The target is an effective electron mass of 0.11 mₑ, with a tolerance of 0.01 mₑ. There are 8 crystals that contain cadmium to choose from. Each effective electron mass comes from a PBE+D3(BJ) calculation in SIESTA. Geometries were taken from a PBE relaxation done beforehand.

Each candidate has a known band gap from previous calculations. The table shows these values.

```
candidate           band gap (eV)
Mg3Zn2CdO6 (P3m1)            0.63
Cd7Te2Se2S3 (Imm2)           0.44
ZnCdSeS (P3m1)               0.85
MgZn2Cd3S6 (P3m1)            1.53
Zn2Cd2TeS3 (Pmm2)            0.52
Mg3Cd3SeS5 (P3m1)            1.79
Zn2Cd5HgSe8 (P3m1)           0.31
Mg2ZnCdO4 (R3m)              1.41
```

Candidates are chosen with one trend in mind. In earlier results for crystals that contain cadmium, those with a larger band gap mostly show a larger effective electron mass. The first crystal tried is Mg3Zn2CdO6, with an effective electron mass of 0.28 mₑ. The result is above the target. The next candidate should have a smaller band gap. That is Cd7Te2Se2S3, at 0.44 eV, which gives 0.07 mₑ. The last two results, joined by a straight line, suggest a band gap of about 0.48 eV. Zn2Cd2TeS3 is nearest among those left, at 0.52 eV. It gives 0.11 mₑ. This matches the target of 0.11 mₑ within the tolerance. The search ends with this crystal.